### Identifying, among films with (001) faces, a crystal with the required ionisation energy

To identify, among 12 films with (001) faces, a crystal with an ionisation energy of 5.93 eV to within 0.10 eV, r2SCAN calculations in the unnamed code are carried out for one candidate after another. The geometries used here are those obtained from an earlier relaxation with PBEsol. Previous calculations provide the band gap for all of the candidates. These values are given below.

```
candidate,crystal structure,film,band gap (eV)
NiWO4(001),P2/c,9.8 Å,1.6
HfTiO4(001),P2/c,10.1 Å,2.6
Ti3O5(001),Cmcm,5.0 Å,1.2
SnO2(001),rutile,8.0 Å,1.1
SiGe(001),C2/c,"11.1 Å, H-capped",1.4
HfGeO4(001),I4_1/a,10.5 Å,4.4
HfO2(001),–,"10 Å, O at the surface",4.2
SrNiO2(001),Cmcm,7.4 Å,0.6
TaInSe2S2(001),P2_1/c,6.3 Å,1.0
NiP2(001),Pa-3,5.4 Å,0.3
ZrS2(001),P2_1/c,12.4 Å,1.3
ZnSnO3(001),–,"12 Å, O at the surface",2.2
```

For films with (001) faces, previous results indicate that the ionisation energy tends to be higher when the band gap is larger. This tendency informs which candidate is tried.

Starting with NiP2(001), one obtains an ionisation energy of 5.11 eV. As the result falls short of the target, the next candidate should have a larger band gap. TaInSe2S2(001), with 1.0 eV, yields 5.92 eV. The result agrees with the target of 5.93 eV to within the tolerance, so this crystal is the one required.